The strain along [1-100] under uniaxial stress is adjusted until the volume per atom of CrFeO3 (R3c) lies within 0.004 Å³ of 9.642 Å³. Each run uses rigid-ion Morse as implemented in LAMMPS. Only the settings -0.75, 0, +0.75 and +1.5 % are accessible in the calculations.

The initial setting is 0 %. It gives 9.668 Å³. It is known that stretching a crystal usually gives it more volume. With the current value too high, this fixes the side on which the next setting lies. The run at -0.75 % gave 9.640 Å³. The target was 9.642 Å³, and this result lies within the tolerance. The search therefore ends.